Finding the pressure at which TiH2 (I4/mmm) reaches a set lattice parameter a

This search looks for the pressure that gives TiH2 (I4/mmm) a lattice parameter a of 3.1479 Å, within 0.0030 Å. All runs use PBEsol in VASP. Calculations can be done for 0, 3, 6, 9 and 12 GPa and for no other settings.

Run 1, at 0 GPa: 3.1774 Å. Current value: too high. Since pressure usually shortens the lattice parameters, the search moves toward 6 GPa. The run at 6 GPa gives 3.1493 Å. This is close enough. The search is complete after two runs.